The question is at which strain along [001] under uniaxial stress the minimum direct gap of CsCdF3 (cubic perovskite) reaches 6.47 eV, within 0.02 eV. It is answered by calculations with HSE06@PBE in GPAW 26.7.0. Before these calculations, the structures were relaxed with r2SCAN. At settings other than 0, +1.2, +2.4 and +3.6 %, no runs could be done.

The search begins at +1.2 %, where the result is 6.58 eV.
This value is too high. Since a single run does not indicate in which direction to proceed, a second run is made at 0 %. It gives 6.63 eV.
A straight line fitted through the two latest points meets the target near +3.8 %. The closest setting available, +3.6 %, yields 6.44 eV.
The target lies between the results at +1.2 % and +3.6 %. The next run is therefore at +2.4 %, between the two, and gives 6.52 eV.
Of the two neighbouring settings +2.4 % and +3.6 %, whose results bracket the target of 6.47 eV, neither lies within the tolerance. The best available value is 6.44 eV, obtained at +3.6 %. A linear interpolation places the target at about +3.2 %.